Matching a target electron affinity within films that contain phosphorus

One at a time, candidates from 12 films that contain phosphorus are calculated with PW91 in SIESTA, until one shows an electron affinity of 3.1 eV within 0.1 eV. All structures used here had previously been relaxed with PBEsol. The following values of band gap come from earlier calculations on the candidates.

```
candidate         crystal structure                   film  band gap (eV)
AlGa2P2N(100)                  Imm2                  7.2 Å            0.5
In2SbP(11-20)                  P3m1                  8.7 Å            1.2
AlInP2(11-20)                   R3m                  6.0 Å            0.6
Pb2P2S7(001)                     C2                  7.3 Å            2.1
Ga2In2As3P(010)                  Cm                  4.1 Å            1.7
B2PN(11-20)                     R3m                  7.2 Å            0.2
Si4PN3O2(110)                     –  9 Å, P at the surface            1.9
AlGa2AsP2(11-20)               P3m1                  7.8 Å            1.2
Li3PS4(100)                   I-42m                 11.1 Å            2.3
Al2PN(11-20)                   P3m1                  5.2 Å            1.4
AlIn2P3(100)                  I-4m2                  6.1 Å            0.5
K4ZnAsP(11-20)                  R3m                  5.6 Å            1.0
```

The choice is guided by a trend seen in earlier results for films that contain phosphorus: those with a larger band gap mostly show a smaller electron affinity. Starting with Ga2In2As3P(010), the electron affinity comes out at 3.5 eV. Since the value is too high, the search turns to a larger band gap, choosing Si4PN3O2(110) (1.9 eV). It gives 3.8 eV. The result for Si4PN3O2(110) does not follow the rule of thumb and lies further from the target. Other factors besides the band gap play a part, and the search goes on. To bring the value down, a crystal with a larger band gap is chosen: Li3PS4(100), at 2.3 eV. It gives 3.1 eV. That matches the target of 3.1 eV, and the search stops with this crystal.